Screening crystals that contain mercury by effective hole mass

There are 15 crystals that contain mercury to choose from, and the goal is an effective hole mass of 0.139 mₑ within 0.020 mₑ. Candidates are calculated in turn with r2SCAN in VASP 6.6.1. The minimum direct gap of each candidate is already known from earlier calculations:

\begin{tabular}{lrr}
\hline
candidate & structure & minimum direct gap (eV) \\
\hline
CdHgS2 & Pca2\_1 & 0.7 \\
Hg2Ge2N3Cl3 & R3 & 0.6 \\
ZnHg2S3 & P3m1 & 0.4 \\
Zn5HgTe6 & P3m1 & 0.9 \\
Ca2HgC3N6 & C2/m & 2.1 \\
Zn3CdHgS5 & R3m & 1.2 \\
Zn3CdHgSe5 & Imm2 & 0.9 \\
Cd5HgS6 & Cm & 1.2 \\
Mg2ZnCd2HgTe6 & C2 & 1.4 \\
Mg4ZnHgAs4 & P3m1 & 0.5 \\
Zn3Be2HgS6 & P3m1 & 1.3 \\
HgTe & P3\_221 & 1.1 \\
MgHgS2 & I-42d & 1.7 \\
ZnCd2HgS4 & P3m1 & 1.1 \\
MgHg2PbTe4 & R3m & 0.5 \\
\hline
\end{tabular}

For crystals that contain mercury, earlier results link a larger minimum direct gap to a larger effective hole mass in most cases. This is used to pick the next candidate.

The first candidate is Zn3Be2HgS6, with an effective hole mass of 0.631 mₑ.

To bring the value down, the next candidate has a smaller minimum direct gap: ZnHg2S3 (0.4 eV). The result is 0.147 mₑ.

The value is acceptably close to 0.139 mₑ, which makes this crystal the answer.